# Which of the crystals of space group R3m comes closest to the wanted density of states near the Fermi level

Candidates from a set of 9 crystals of space group R3m are calculated in turn, with rSCAN in GPAW, until one has a density of states near the Fermi level within 0.02 states/eV per atom of 0.10 states/eV per atom. Relaxation of the structures was done separately, with r2SCAN, before the present calculations.

The mean atomic mass of each candidate is already known and is listed below.

| candidate | mean atomic mass (u) |
|---|---|
| TiWSiC | 68 |
| AlGaAsN | 46 |
| AlCu2Pt | 87 |
| TaWSiC | 101 |
| AlCu2Ag | 65 |
| CoNiPt2Si2 | 94 |
| NbWSiC | 79 |
| Al3AsSe3 | 56 |
| Ga2AsN | 57 |

For crystals of space group R3m, earlier results indicate that the density of states near the Fermi level is mostly higher where the mean atomic mass is higher. This serves as a guide.

Starting with TiWSiC, the result is 0.68 states/eV per atom. To bring the value down, a candidate with a lower mean atomic mass is taken: AlGaAsN, at 46 u. The result is 0.11 states/eV per atom. This crystal fulfils the condition. The search ends after two runs.